## Screening crystals of space group Fd-3m that contain oxygen by formation energy

The target is a formation energy of −2.22 eV/atom, within 0.05 eV/atom, and the candidates are 9 crystals of space group Fd-3m that contain oxygen. Calculations with PBEsol in Quantum ESPRESSO 7.5 are run for one of them at a time. For each candidate the mean nearest-neighbour distance is known from earlier calculations, and the values are as follows.

```
candidate,mean nearest-neighbour distance (Å)
Ru3O4,2.012
Ta2Pb2O7,2.085
Cd2Os2O7,1.995
CsAlO2,2.160
MoO2,2.034
Ta2Sn2O7,2.074
Ta2Cd2O7,2.044
Ta2Hg2O7,2.053
GeO2,1.721
```

Among crystals of space group Fd-3m that contain oxygen, a larger mean nearest-neighbour distance has mostly gone with a lower formation energy in earlier results. We use this to decide which candidate to try.

The first candidate is Ta2Hg2O7, and its formation energy comes out as −2.00 eV/atom. Too high. The next candidate, Ta2Pb2O7, has a larger mean nearest-neighbour distance of 2.085 Å and gives −2.31 eV/atom. A straight line through the last two results puts the target at a mean nearest-neighbour distance of about 2.076 Å. Of the remaining candidates, Ta2Sn2O7 comes nearest (2.074 Å), and it gives −2.28 eV/atom. After three runs, the search ends without a match. Going by the results so far and the rule we used to guide the search, the crystal we want should have a mean nearest-neighbour distance between 2.053 Å and 2.074 Å. None of the untried candidates lies in that interval. The closest result was that of Ta2Sn2O7, at −2.28 eV/atom.